# A target minimum direct gap for KLaSn2O6 (I-42m): search over the biaxial strain in the (001) plane

The biaxial strain in the (001) plane is sought at which the minimum direct gap of KLaSn2O6 (I-42m) reaches 1.65 eV, within 0.03 eV. This is answered by calculations with optB88-vdW in SIESTA. The crystal structures were relaxed beforehand with r2SCAN. This is a different method. Runs are possible only at -2, -1, 0, +1 and +2 %.

The starting point is +2 %. There, 1.24 eV is found. Too low a value was returned by the first run. That run had been made at an extreme setting. For this reason the remaining candidates all lie on one side, and +1 % is taken next. The result is 1.38 eV.

The last two runs are joined by a straight line. It meets the target at about -0.9 %. At -1 %, the nearest setting, 1.66 eV is found. With this, the tolerance is met after three runs. No further runs are made.